Among 9 crystals of two elements, we want the one that reaches a minimum direct gap of 2.5 eV, within 0.2 eV. We compute the minimum direct gap with HSE06 in VASP 6.6.1, one crystal after another. Earlier calculations already give the formation energy of each candidate, so we list them here.

```json
[
  {"candidate": "InSb (zinc blende)", "formation energy (eV/atom)": -0.2304},
  {"candidate": "GeO2 (P4_12_12)", "formation energy (eV/atom)": -1.7410},
  {"candidate": "SiN2 (Pa-3)", "formation energy (eV/atom)": -0.6324},
  {"candidate": "CaO (rock salt)", "formation energy (eV/atom)": -3.0336},
  {"candidate": "Mg3N2 (R-3c)", "formation energy (eV/atom)": -0.7702},
  {"candidate": "CdTe (P6_422)", "formation energy (eV/atom)": -0.4712},
  {"candidate": "HfO2 (P2_1/c)", "formation energy (eV/atom)": -3.7567},
  {"candidate": "Ta2O5 (Pbam)", "formation energy (eV/atom)": -2.8880},
  {"candidate": "Ag3P (ReO3 type)", "formation energy (eV/atom)": 0.1094}
]
```

Here the formation energy helps us. For crystals of two elements, earlier results show that a higher formation energy mostly means a smaller minimum direct gap, so we pick candidates accordingly.

We begin with InSb and get 0.3 eV. Since we're below the target, we try GeO2, with its lower formation energy of -1.7410 eV/atom. It gives 5.5 eV. The linear estimate from our last two results points to a formation energy of about -0.8695 eV/atom. We take Mg3N2, nearest at -0.7702 eV/atom, and get 2.4 eV. So this is the crystal we are looking for, and we stop after three runs.